The question is at which strain along [111] under uniaxial stress the band gap of ZnGa2O4 (spinel) reaches 2.514 eV, within 0.010 eV. Calculations with PBEsol+D3(BJ) in SIESTA answer it. Before these calculations, all structures were relaxed with PBEsol. Runs are available only at the following settings: 0, +1, +2 and +3 %.

At 0 % the result is 2.572 eV.

The first setting tried was the outermost one available. The value it produced was too high. Only one direction is left open. The next run uses +1 % and returns 2.513 eV.

This value counts as a match for the target of 2.514 eV. The search ends here.

Interpolating between the runs gives about +0.98 % for exactly 2.514 eV.